Finding the biaxial strain in the (0001) plane that gives WSe2 (P6_3/mmc) a target maximum zone-centre phonon frequency without LO shift

At which biaxial strain in the (0001) plane does the maximum zone-centre phonon frequency without LO shift of WSe2 (P6_3/mmc) come to 305.6 cm⁻¹, within 0.6 cm⁻¹? This was determined from rev-vdW-DF2 calculations in CP2K. It should be kept in mind that calculations are possible at -2, -1, 0, +1 and +2 % and at no other settings.

The first run, at 0 %, gives 300.4 cm⁻¹. Too low a value is obtained. To find the direction, a further run was made at +2 %, with a result of 294.0 cm⁻¹. A linear estimate from the last two runs puts the target at about -1.6 %. The closest setting available, -2 %, was used and gives 305.6 cm⁻¹. The target of 305.6 cm⁻¹ is thus met within tolerance, and the search stops here.